### SiGePb2C4 (P3m1): setting the lattice parameter a by varying the pressure

The aim is to find the pressure that brings the lattice parameter a of SiGePb2C4 (P3m1) to 3.411 Å, with a tolerance of 0.006 Å. Runs were done with PBE in GPAW. Apart from 0, 5, 10 and 15 GPa, no settings are accessible to the runs.

Starting at 0 GPa, the result is 3.455 Å. The value so far is too high. Since pressure usually shortens the lattice parameters, the next run uses 10 GPa, which gives 3.374 Å. A straight line through the last two runs reaches the target at about 5.4 GPa. The nearest available setting is 5 GPa, which gives 3.411 Å. The result is close enough to the target of 3.411 Å, and three runs were needed in total.